Which of 15 crystals of space group P-6m2 that contain sulfur has a maximum zone-centre phonon frequency without LO shift of 914.21 cm⁻¹, to within 20.00 cm⁻¹? To find out, the maximum zone-centre phonon frequency without LO shift is calculated for one candidate at a time with PET-MAD-S 1.6+D3(BJ) in UPET.

Previous calculations supply the volume per atom of all the candidates, gathered in the table below.

| candidate | volume per atom (Å³) |
|---|---|
| WMoSe2S2 | 19.15 |
| InS | 26.22 |
| Lu2BeP2S | 22.86 |
| Al4Se3S | 24.07 |
| MoSnS4 | 20.09 |
| Y4As2S3 | 25.36 |
| Ga4Se3S | 23.56 |
| La2Se2S | 34.26 |
| In2SeS | 27.67 |
| WSeS | 19.26 |
| Al2SeS | 23.41 |
| BeAl2P2S | 18.37 |
| GaInSeS | 25.08 |
| MoSeS | 19.14 |
| WTeS | 21.24 |

Among crystals of space group P-6m2 that contain sulfur, a larger volume per atom has usually gone together with a lower maximum zone-centre phonon frequency without LO shift. That pattern steers the search.

The search opens with In2SeS, and the result is 283.84 cm⁻¹.

The result falls short, pointing to a crystal with a smaller volume per atom. We take BeAl2P2S, at 18.37 Å³, and obtain 898.17 cm⁻¹.

This is the crystal being sought, so the search ends here.